### Which of the sodium-doped crystals has the required substitution energy

In this exercise, the substitution energy of 11 sodium-doped crystals is calculated candidate by candidate with PET-OMat-S+D3(BJ) in UPET 0.3.1, until one is found at 3.629 eV within 0.300 eV.

The distance to the site's neighbours of each candidate is known from earlier calculations and is listed in the following table.

| candidate | crystal structure | defect | mean distance to neighbours (Å) |
|---|---|---|---|
| MoSe2 | P6_3/mmc | Na-doped, cell of 24 atoms | 2.68 |
| InCdAgSe3 | Cm | Na-doped, cell of 36 atoms | 2.74 |
| BaCuSi2P3 | P2_1/m | Na-doped, cell of 42 atoms | 3.24 |
| LiAlO2 | P4_12_12 | Na-doped, cell of 32 atoms | 2.19 |
| SiC | P6_3mc | Na-doped, cell of 32 atoms | 2.21 |
| LiTaO3 | R3c | Na-doped, cell of 40 atoms | 2.32 |
| MoS2 | P6_3/mmc | Na-doped, cell of 54 atoms | 2.57 |
| InN | wurtzite | Na-doped, cell of 48 atoms | 2.30 |
| AlN | wurtzite | Na-doped, cell of 48 atoms | 2.17 |
| MgSnO3 | R-3 | Na-doped, cell of 40 atoms | 2.28 |
| CsRb3H4 | Pm-3m | Na-doped, cell of 32 atoms | 2.68 |

For sodium-doped crystals, earlier results indicate that the substitution energy is mostly lower where the distance to the site's neighbours is larger. The choice of candidate is guided accordingly.

Starting with Na-doped CsRb3H4, we obtain 0.207 eV. The result falls short of the target. We therefore turn to Na-doped SiC, whose distance to the site's neighbours is smaller at 2.21 Å, and obtain 6.641 eV. From a linear estimate based on the last two results, the target should lie at a distance to the site's neighbours of about 2.43 Å. The nearest candidate left is Na-doped LiTaO3 (2.32 Å), which gives 0.759 eV. Assuming a straight-line relation between the last two results, we arrive at a distance to the site's neighbours of about 2.27 Å. Taking Na-doped MgSnO3, at 2.28 Å the nearest remaining, we find 3.633 eV. The value is within the tolerance of the target, and this crystal is the one sought.